Control of the bulk modulus of InI (Cmcm) by the pressure

Which pressure gives InI (Cmcm) a bulk modulus of 30.7 GPa, within 1.0 GPa? Runs with PET-OMAD-S in UPET settle the question. Calculations are available only at the following settings: 0, 1, 2, 3 and 4 GPa.

The run at 0 GPa comes first and gives 18.6 GPa. A value that is too low at an extreme setting leaves one direction open. The search moves to 1 GPa, which gives 25.0 GPa.

A straight line through the two latest runs gives about 1.9 GPa. Rounded to the nearest setting, 2 GPa, the run yields 30.5 GPa. This is within the tolerance, which ends the search after three runs.